## Finding a crystal with a chosen Young's modulus among crystals of space group Cmcm that contain nitrogen

Which of these 13 crystals of space group Cmcm that contain nitrogen has a Young's modulus of 151.8 GPa, within 10.0 GPa? I calculate the Young's modulus one candidate at a time, with PET-OMat-S in UPET.

The formation energy of every candidate is already known from earlier calculations. I list them here.

| candidate | formation energy (eV/atom) |
|---|---|
| Fe3GeN | -0.1057 |
| Hf3CN2 | -1.5901 |
| ScHf3N | -0.7132 |
| ScZrHf2N | -0.7306 |
| Zr3VN | -0.6548 |
| Ti3CN2 | -1.5080 |
| HfTi2AlN | -1.0167 |
| ZrTi2N3 | -1.7392 |
| ScZr3N | -0.7327 |
| YSc3InN5 | -1.4231 |
| Ta3GeN | -0.6411 |
| Nb3GeN | -0.7390 |
| Zr3BiN | -0.9119 |

Earlier results for crystals of space group Cmcm that contain nitrogen show that those with a higher formation energy mostly have a lower Young's modulus. I use this to choose candidates.

First candidate: Hf3CN2. Result: 399.3 GPa. That is above the target. Next is Ta3GeN, with a higher formation energy of -0.6411 eV/atom. Result: 211.9 GPa. The result is above the target, so the next pick has a higher formation energy. That is Fe3GeN, with -0.1057 eV/atom, and it gives 161.4 GPa. This is the crystal I was looking for.